**Crystals of space group P-3m1 screened by formation energy**

Which of 15 crystals of space group P-3m1 has a formation energy of -3.5825 eV/atom, within 0.1000 eV/atom? We calculate the formation energy with r2SCAN in the unnamed code, one candidate at a time.

Here is the mean nearest-neighbour distance of each candidate, as found in earlier calculations.

\begin{tabular}{lr}
\hline
candidate & mean nearest-neighbour distance (Å) \\
\hline
Zr4In2BO & 2.52 \\
Ca3LaSn2 & 3.28 \\
VMo3N4 & 2.13 \\
Ba3TiSn2O9 & 2.19 \\
ZrTa2C3 & 2.25 \\
Ba2CaZr3O9 & 2.25 \\
HfTi2CN2 & 2.17 \\
NbV2B3 & 2.18 \\
Ti3Al2Mo3C4 & 2.22 \\
Al3Ag & 2.83 \\
LuScAl2O6 & 1.92 \\
AlCu2Ag & 2.59 \\
Mg2GeO4 & 1.85 \\
Mg2TaO3 & 2.10 \\
Al2CuRu3 & 2.55 \\
\hline
\end{tabular}

Earlier results for crystals of space group P-3m1 show that those with a larger mean nearest-neighbour distance mostly have a higher formation energy. We use this to guide the choice.

1. We begin with AlCu2Ag and get -0.0064 eV/atom.
2. Too high. The next candidate should have a smaller mean nearest-neighbour distance. We choose LuScAl2O6, whose mean nearest-neighbour distance is 1.92 Å, and get -3.5444 eV/atom.

That is close enough to -3.5825 eV/atom. This crystal is the one we wanted.